Problem: which of 11 crystals of four elements has a minimum direct gap of 1.42 eV, to within 0.10 eV? We calculate the minimum direct gap with PBEsol in ABINIT 10.8.3, one candidate at a time. We did not relax the structures again, since they had already been relaxed with LDA. For each candidate we already have the mean atomic mass, which is shown here.

| candidate | mean atomic mass (u) |
|---|---|
| Al2Ga3As2P3 (R3m) | 51 |
| BaSrZr2O6 (Fm-3m) | 50 |
| K2TaNbO6 (P4/mmm) | 45 |
| Ba2TaSbO6 (Fm-3m) | 67 |
| AlGa2InS6 (R3) | 47 |
| TaAlPb2O6 (P4/mmm) | 72 |
| Mg2SiGeO6 (R3) | 25 |
| SiGePb2O8 (C2/m) | 54 |
| SiGeSn2O8 (C2/m) | 39 |
| BaCaCl2F2 (P4mm) | 48 |
| Ba2ZrTiO6 (P4/mmm) | 51 |

What we know from crystals of four elements is that a higher mean atomic mass tends to come with a smaller minimum direct gap. The choice of candidates follows from this. Starting with BaSrZr2O6, we find a minimum direct gap of 3.25 eV. The value exceeds the target. Next is TaAlPb2O6, with a higher mean atomic mass, namely 72 u. The calculation gives 1.40 eV. This crystal matches the target of 1.42 eV, and the search ends after two runs.